Target: a longitudinal speed of sound of 4.968 km/s, within 0.080 km/s, among 11 crystals that contain arsenic. Each candidate is calculated in turn with SevenNet-0 in SevenNet 0.13.0.

Each candidate's mean atomic mass is already available, as listed below.

```
candidate     structure  mean atomic mass (u)
Al6SbAs4P            Cm                 51.19
CoNiAsP            P3m1                 55.88
In3SbAsP           Imm2                 95.35
In4SbAsP2         P-42m                 89.74
GaBAs2            I-42d                 57.59
Al3As2P           I-4m2                 43.63
GaAlAs2             R3m                 61.64
AlGaBAs3           P3m1                 55.38
Ce2AsO2          I4/mmm                 77.43
Ta2V2Si4As3P       I4mm                 69.32
In5As2P3          I-4m2                 81.69
```

Earlier results for crystals that contain arsenic show that those with a higher mean atomic mass mostly have a lower longitudinal speed of sound, which guides the choice.

The first candidate is GaBAs2, with a longitudinal speed of sound of 4.836 km/s.

This is too low, so a crystal with a lower mean atomic mass is next: AlGaBAs3, at 55.38 u. It gives 5.005 km/s.

This crystal satisfies the target within tolerance and is the one sought.